Which of 10 crystals that contain chlorine has a minimum direct gap of 3.45 eV, within 0.08 eV? The minimum direct gap is calculated for one candidate at a time with HSE06@PBE in GPAW. The structures used here come from an earlier relaxation with rev-vdW-DF2.

The following table gives the known mean atomic mass of every candidate.

| candidate | mean atomic mass (u) |
|---|---|
| AgCl (Cmcm) | 72 |
| InCl (Cmcm) | 75 |
| BaGeCl4 (P4/nmm) | 59 |
| CdSnCl4 (C2/m) | 62 |
| AgBiSCl2 (Cmcm) | 84 |
| CdCl2 (R-3m) | 61 |
| Ca3SnCl8 (P3m1) | 44 |
| AgBiTeCl2 (Cmcm) | 103 |
| BiSCl (P6_3mc) | 92 |
| AgBiSeCl2 (Cmcm) | 93 |

In earlier results for crystals that contain chlorine, the minimum direct gap is mostly smaller when the mean atomic mass is higher. This is used to choose the next candidate.

The search starts with AgBiSeCl2, which gives 2.16 eV. To bring the value up, AgCl is taken next, with a lower mean atomic mass of 72 u. It gives 3.44 eV. It matches the target of 3.45 eV. Search complete after two runs.